Minimum direct gap of AlGaO3 (Cm) as a function of biaxial strain in the (001) plane

We look for the biaxial strain in the (001) plane that brings the minimum direct gap of AlGaO3 (Cm) to 3.45 eV. A deviation of 0.02 eV is allowed. The method is PBE+D3(BJ), in CP2K. The crystal structures were relaxed beforehand with a different method, PBEsol. The available settings are -1, 0, +1 and +2 %, and no others.

The calculation at 0 % comes first. It gives 3.34 eV.

Too low. One point cannot show the direction. We try -1 % and get 3.46 eV.

This meets the target 3.45 eV. No further runs are needed.